Question: at which biaxial strain in the (0001) plane does the minimum direct gap of GeBi2Sb2Te7 (P3m1) reach 0.19 eV, within 0.01 eV? We answer it with calculations using LDA in CP2K. The crystal structures were relaxed beforehand with rev-vdW-DF2, a different method from the one used here. The available settings are -1, 0, +1 and +2 %. There are no runs at any other setting.

We start at 0 %. That gives 0.22 eV. Too high, and one run alone gives no direction. At +2 % the result is 0.15 eV. A linear estimate from the last two runs gives about +0.9 %. The closest available setting is +1 %, and it gives 0.18 eV. Inside the tolerance. The search finishes after three runs.